# Finding the thickness of a film with (001) faces at which KF (rock salt) reaches a given band gap

The task is to determine at which thickness of a film with (001) faces the band gap of KF (rock salt) comes to 5.378 eV within 0.005 eV. Each run is a PBEsol calculation in GPAW 26.7.0. Only the settings 5.3, 10.6, 16 and 21.3 Å are open to calculation, so the search proceeds over this list alone.

A first calculation at 5.3 Å yields 5.219 eV. With the first setting taken from one end of the range, the value it gives is too low, and so the search can only continue in one direction. Moving on to 10.6 Å, we obtain 5.346 eV. That moved towards the target without reaching it, so the next run goes on to 21.3 Å and yields 5.377 eV. This is within the tolerance of the target, so the search ends here.